On the minimum direct gap of crystals of three elements and the choice of a crystal with a set value

Among 13 crystals of three elements, a crystal with a minimum direct gap of 0.5 eV, within 0.1 eV, was sought by calculating the minimum direct gap of one candidate after another with revTPSS in VASP. The crystal structures used in these calculations had previously been relaxed with r2SCAN. The following table lists the candidates with their previously known mean atomic masses.

<table>
<tr><th>candidate</th><th>mean atomic mass (u)</th></tr>
<tr><td>NaIO4 (I4_1/a)</td><td>35.65</td></tr>
<tr><td>LiAgCl2 (R-3m)</td><td>46.43</td></tr>
<tr><td>NaNO2 (Imm2)</td><td>17.25</td></tr>
<tr><td>InTlSe2 (I4/mcm)</td><td>119.29</td></tr>
<tr><td>Mg3Zn5S8 (Pm)</td><td>41.02</td></tr>
<tr><td>HfSn3O8 (C2/m)</td><td>55.22</td></tr>
<tr><td>Mg4Se3S (P-6m2)</td><td>45.77</td></tr>
<tr><td>NbAlO4 (I-4m2)</td><td>30.65</td></tr>
<tr><td>BaPdS3 (P6_3/mmc)</td><td>67.99</td></tr>
<tr><td>Ag3PO4 (R3c)</td><td>52.32</td></tr>
<tr><td>SiGeO4 (P-42_1m)</td><td>27.45</td></tr>
<tr><td>HfSiO4 (I4_1md)</td><td>45.10</td></tr>
<tr><td>SrMgSe2 (P4/mmm)</td><td>67.47</td></tr>
</table>

Among crystals of three elements, a higher mean atomic mass has in earlier results mostly gone with a smaller minimum direct gap, which served as a guide in choosing the next candidate.

The first candidate is NaIO4, whose minimum direct gap comes out as 2.3 eV.

This is too high, so a crystal with a higher mean atomic mass is taken next: BaPdS3, with a mean atomic mass of 67.99 u. It gives 0.5 eV.

Its result meets the target of 0.5 eV within the tolerance, which identifies it as the crystal sought.